Thickness of a film with (11-20) faces as a means to set the band gap of AlBN2 (P3m1)

The aim here is to find the thickness of a film with (11-20) faces that gives AlBN2 (P3m1) a band gap of 2.358 eV, within 0.040 eV. All runs use PBEsol, in GPAW. Runs are available only at 4.3, 5.7, 7.1 and 8.6 Å.

The search starts at 7.1 Å. This gives 2.491 eV. This is too high. One run does not show which way to go. So a second run is made at 8.6 Å. It gives 2.735 eV. The direction was wrong. The next run is therefore at 4.3 Å. It gives 1.862 eV. Since the target lies between the values at 4.3 Å and 7.1 Å, the next run is at 5.7 Å. This gives 2.357 eV. With this, the target is reached. Four runs were needed in total.